# Minimum direct gap of SrZrO3 (Cmcm) as a function of biaxial strain in the (001) plane

Search over biaxial strain in the (001) plane for SrZrO3 (Cmcm). Target minimum direct gap: 3.480 eV ± 0.007 eV. Method PBEsol, program Quantum ESPRESSO 7.5. We can compute at -2.25, -1.5, -0.75 and 0 %, and at no setting in between.

The starting run, at −0.75 %, yields 3.527 eV.

Result too high, direction unknown. At −1.5 %: 3.480 eV.

This is within tolerance of the target, so the search ends.